Films that contain sulfur screened by ionisation energy

Here we search 10 films that contain sulfur for an ionisation energy of 7.7 eV. The tolerance is 0.1 eV. We calculate one candidate after the other with HSE06@PBE in GPAW. Before these calculations, the structures had been relaxed with PBE.

From earlier calculations, each candidate has a known band gap. The table collects them.

| candidate | crystal structure | film | band gap (eV) |
|---|---|---|---|
| AlInS3(10-10) | R-3 | 7.3 Å | 2.4 |
| Rb2S3(100) | Cmc2_1 | 11.3 Å | 2.4 |
| ZnCd3Se2S2(010) | Cm | 10.4 Å | 2.3 |
| Al2CS(11-20) | P3m1 | 5.2 Å | 1.7 |
| AlGaS3(100) | C2/m | 7.6 Å | 2.3 |
| Al2Rh4S9(0001) | – | 8 Å, Al at the surface | 1.9 |
| SnPbSeS(11-20) | R3m | 12.8 Å | 1.3 |
| Si5Se2S8(110) | – | 10 Å, Se at the surface | 3.1 |
| SnPb2S3(010) | P2_1/m | 4.2 Å | 2.2 |
| ZrHfSO3(010) | – | 10 Å, S at the surface | 3.7 |

To choose, we use what earlier results show for films that contain sulfur. Those with a larger band gap mostly have a higher ionisation energy as well.

1. We begin with Rb2S3(100) and get 5.1 eV.
2. This is too low, so we go to a crystal with a larger band gap. That is ZrHfSO3(010), with 3.7 eV. Its result is 7.7 eV.

This is the crystal we were looking for.